**Hf2CoNi3Si4 (C222): finding the biaxial strain in the (001) plane that gives the wanted strain normal to the plane**

This report tracks a search: we vary the biaxial strain in the (001) plane for Hf2CoNi3Si4 (C222) until its strain normal to the plane reaches 0.9 % within 0.2 %, calculating with SevenNet-0 in SevenNet. At present the workflow accepts just the settings -1.5, -0.75, +0.75 and +1.5 %.

The first result is -0.8 %, at +0.75 %.

The current value is too low, and a crystal that is stretched in a plane usually gets thinner across it. The next run therefore uses -0.75 % and returns 0.9 %.

The result matches 0.9 % within the tolerance, and the search stops after two runs.